A search over the biaxial strain in the (10-10) plane for a desired minimum direct gap in ZnHgSe2 (P3m1)

This section seeks the biaxial strain in the (10-10) plane for which ZnHgSe2 (P3m1) attains a minimum direct gap of 0.258 eV, allowing a deviation of 0.003 eV. The minimum direct gap is calculated with r2SCAN using VASP. Runs were possible at -1.6, -0.8, 0 and +0.8 % only, and the discussion below is confined to these settings.

Beginning at 0 %, the first run returns 0.238 eV. This value is below the target, and a single run does not reveal in which direction the setting should change. A second calculation is therefore made at +0.8 %, giving 0.176 eV. Since the change went the wrong way, the setting is moved to the opposite side, to −1.6 %. The result there is 0.257 eV. As this value is within the tolerance of the target, the search is concluded, having required three runs in total.